Searching among crystals of space group Amm2 that contain phosphorus for a crystal with a prescribed volume per atom

In this protocol the volume per atom of 14 crystals of space group Amm2 that contain phosphorus is calculated one crystal after the other with vdW-DF-cx in SIESTA 5.4.2 until one of them reaches 30.59 Å³ within 0.70 Å³.

The following table lists the mean atomic mass of each candidate, which is already known.

| candidate | mean atomic mass (u) |
|---|---|
| Li4SiPCN3 | 14 |
| Ga4Sb3P | 84 |
| TiPN3 | 24 |
| GaIn3Sb3P | 101 |
| In4AsP3 | 78 |
| Al2In2SbP3 | 62 |
| In4Sb3P | 107 |
| Ga2In2AsP3 | 67 |
| Ga4AsP3 | 56 |
| HfPN3 | 50 |
| Ga2In2SbP3 | 73 |
| Li4Si2PN3 | 16 |
| Li4PC2N3 | 12 |
| Ga3InAsP3 | 61 |

The choice of candidate follows a trend seen in earlier results for crystals of space group Amm2 that contain phosphorus: where the mean atomic mass is higher, the volume per atom is mostly larger as well.

1. The calculation for Ga2In2SbP3, the first candidate, yields 25.50 Å³.
2. Because the last result is too low, we move to GaIn3Sb3P, whose mean atomic mass of 101 u is higher. The calculation yields 31.73 Å³.
3. This is too high, so the next candidate should have a lower mean atomic mass. We choose Ga4Sb3P, whose mean atomic mass is 84 u, and obtain 27.34 Å³.

In total, three runs were carried out, and the search ends without locating the wanted crystal. From the trend in the results and the guiding rule, its mean atomic mass ought to lie between 84 u and 101 u, but the remaining candidates all fall outside this window. The nearest value found belongs to GaIn3Sb3P and amounts to 31.73 Å³.